Choice of biaxial strain in the (10-10) plane for a set Fermi velocity of In2SbAs (R-3m)

The question is at which biaxial strain in the (10-10) plane the Fermi velocity of In2SbAs (R-3m) reaches 7.710 ×10⁵ m/s, within 0.010 ×10⁵ m/s. Calculations with PBE in GPAW answer it. The permitted settings are -1, 0, +1 and +2 %. Runs at other settings are not possible.

A first calculation at 0 % yields 7.855 ×10⁵ m/s. This is too high. One run does not show which way to go. A second run at -1 % gives 7.960 ×10⁵ m/s. A linear estimate from the last two runs puts the target near +1.4 %. The run is made at +1 %, the closest setting. The result is 7.751 ×10⁵ m/s. The trend is right but incomplete. The run at +2 %, further along, gives 7.712 ×10⁵ m/s. The tolerance is met. The search is complete after four runs.